**Adjusting the biaxial strain in the (001) plane to set the in-plane stress of Ni2Si (Pnma)**

At which biaxial strain in the (001) plane does the in-plane stress of Ni2Si (Pnma) reach −5.072 GPa, within 1.000 GPa? Calculations with PBEsol in VASP 6.6.1 answer this. Only a discrete set of settings can be examined here, namely -3, -1.5, +1.5 and +3 %.

We begin at −3 % and obtain −10.225 GPa. It helps here to recall that more stretching needs more tensile stress. The value obtained so far is too low, so the next run uses +1.5 %, on the side this indicates, and yields 4.723 GPa. The last two runs, joined by a straight line, point to roughly −1.4 %. At −1.5 %, the nearest available setting, the result is −5.149 GPa. The target of −5.072 GPa is thus met within the tolerance, and the search ends.